Which of 12 crystals that contain indium has a band gap of 0.74 eV, within 0.04 eV? The band gap is calculated for one candidate at a time with PBE+D3 in VASP 6.6.1.

The mean nearest-neighbour distance of each candidate, known from earlier calculations, is listed below.

| candidate | structure | mean nearest-neighbour distance (Å) |
|---|---|---|
| AlIn2SbP2 | Imm2 | 2.5404 |
| InAu | CsCl type | 2.9968 |
| InP | zinc blende | 2.5623 |
| AlInAsP | R3m | 2.4813 |
| AlIn2SbAs2 | Imm2 | 2.6168 |
| In3Te4 | Fd-3m | 2.9033 |
| Al3Ga2InAs6 | P31m | 2.4817 |
| InAlSb2 | P-4m2 | 2.7322 |
| In3SbAsP | P3m1 | 2.6423 |
| GaInS2 | P6_3mc | 2.4468 |
| Al3InN4 | Pm-3m | 2.1298 |
| In6PN5 | P3m1 | 2.2050 |

For crystals that contain indium, earlier results indicate that the band gap mostly falls as the mean nearest-neighbour distance rises: a larger mean nearest-neighbour distance usually means a smaller band gap. This informs the selection.

The first candidate, Al3InN4, gives a band gap of 1.94 eV. The value is too high. AlIn2SbAs2 is calculated next, because its mean nearest-neighbour distance of 2.6168 Å is larger. The result is 0.00 eV. The last two results, joined by a straight line, point to a mean nearest-neighbour distance near 2.4310 Å. Among those left, GaInS2 at 2.4468 Å is closest, and it gives 0.93 eV. To lower the result, AlIn2SbP2, with a larger mean nearest-neighbour distance of 2.5404 Å, is calculated next: 0.27 eV. From the last two results, a linear estimate gives a mean nearest-neighbour distance of about 2.4737 Å. The closest candidate left is AlInAsP (2.4813 Å), which gives 0.71 eV. This crystal meets the criterion, and the search concludes after five runs.